Exercise: searching crystals of space group R3m for a wanted minimum direct gap

This example searches among 11 crystals of space group R3m. The goal is a minimum direct gap of 1.497 eV, within 0.030 eV. Each run calculates one candidate with optB86b-vdW in VASP. Start with what is known. Earlier calculations give the following volumes per atom for the candidates.

| candidate | volume per atom (Å³) |
|---|---|
| MoSe2 | 20.493 |
| Cs4CdAsP | 45.342 |
| NaCNO | 13.910 |
| ZnSnS2 | 24.720 |
| Al2TeSe | 28.071 |
| ZnSnSe2 | 27.495 |
| GaInP2 | 23.182 |
| La4Te3S3 | 33.037 |
| K4CdAsP | 36.562 |
| AlInP2 | 23.165 |
| MoTeS | 21.016 |

To choose, we look at earlier results for crystals of space group R3m. There, a smaller minimum direct gap mostly goes with a larger volume per atom.

For ZnSnSe2, the first candidate, we get 0.768 eV. The result lies below the target. So we turn to MoSe2, which has a smaller volume per atom of 20.493 Å³. Its value is 1.502 eV. This crystal meets the target of 1.497 eV. We stop after two runs.